Among 12 crystals of space group Pmm2, we look for one with a density of 11.4 g/cm³, within 0.3 g/cm³. The density is calculated with PET-OMat-S using UPET, for one candidate after another. The following table lists the candidates together with their mean atomic mass, which is already known.

| candidate | mean atomic mass (u) |
|---|---|
| Sr2Al2GaGe | 62 |
| MnFe3 | 56 |
| ZrHfGe2O6 | 51 |
| YHfTi2 | 91 |
| Al4As3N | 43 |
| Na2PC2N | 19 |
| BaNiTeS | 89 |
| Ti2TaVSi4 | 55 |
| InNi6CuAu4 | 110 |
| Fe3NiPdPt | 88 |
| Nb3Co2NiRu6 | 88 |
| MnFeNi5Pd | 64 |

Among crystals of space group Pmm2, earlier results show a general pattern: where the mean atomic mass is higher, the density is mostly higher as well. This helps guide the search.

First we calculate Sr2Al2GaGe and obtain 3.9 g/cm³. Below the target: a higher mean atomic mass is needed, and InNi6CuAu4, at 110 u, gives 11.5 g/cm³. Since the result lies within the tolerance of the target, this is the crystal we were searching for.